The question is which of 11 crystals that contain calcium comes within 30 cm⁻¹ of a maximum zone-centre phonon frequency without LO shift of 1065 cm⁻¹. Calculations with r2SCAN in the unnamed code check one candidate at a time.

The table lists the volume per atom of every candidate, taken from earlier calculations.

\begin{tabular}{lrr}
\hline
candidate & structure & volume per atom (Å³) \\
\hline
BaCaHf2O6 & P4/mmm & 14.086 \\
CaI2 & Pnnm & 41.758 \\
Ca2SnO4 & Imma & 14.629 \\
CaMg2ZnCd2O6 & Cm & 14.074 \\
CaMgHf2P4 & P4/mmm & 19.315 \\
CaCdSi2O6 & C2/c & 12.200 \\
CaTi2PbO6 & I-42m & 11.706 \\
Ca2SeS & P-6m2 & 30.010 \\
CaTe & rock salt & 32.472 \\
CsCa2Nb3O10 & P4/mmm & 14.627 \\
CaMgGe & half-Heusler & 25.733 \\
\hline
\end{tabular}

For crystals that contain calcium, earlier results link a larger volume per atom to a lower maximum zone-centre phonon frequency without LO shift in most cases. The search uses this to pick candidates.

The first candidate is CaTe, with a maximum zone-centre phonon frequency without LO shift of 157 cm⁻¹. Since the value is too low, we choose CaCdSi2O6, whose volume per atom is smaller at 12.200 Å³. Its result is 1066 cm⁻¹. After two runs, CaCdSi2O6 gives 1066 cm⁻¹ and meets the target of 1065 cm⁻¹.